## Tuning the density of Zn8Te3Se3S2 (Pm) by biaxial strain in the (001) plane

Target: a density of 5.443 g/cm³ for Zn8Te3Se3S2 (Pm), within 0.010 g/cm³. Calculations with CHGNet 0.3.0+D3(BJ) in the chgnet package search over biaxial strain in the (001) plane. Runs can be made at -4.5, -3, -1.5 and 0 % and at no other settings.

Run one: 0 %, with 5.276 g/cm³. The current value is too low. As stretching a crystal usually lowers its density, the search steps to -3 % and obtains 5.441 g/cm³. This is within tolerance of the target, 5.443 g/cm³, and the search ends after two runs.